Which strain along [001] under uniaxial stress gives Nb6CoCu (Pm-3) a transverse strain of −0.249 %, within 0.050 %? Runs with SevenNet-l3i5 in SevenNet 0.13.0 are used to find it. Runs are available only at -1.6, -0.8, +0.8 and +1.6 %.

The first setting is −1.6 %. It gives 0.555 %. So far the result is too high. Because a crystal that is stretched in one direction usually shrinks across it, the search moved to +0.8 %. That run gave −0.270 %. No further runs are needed. The tolerance is met.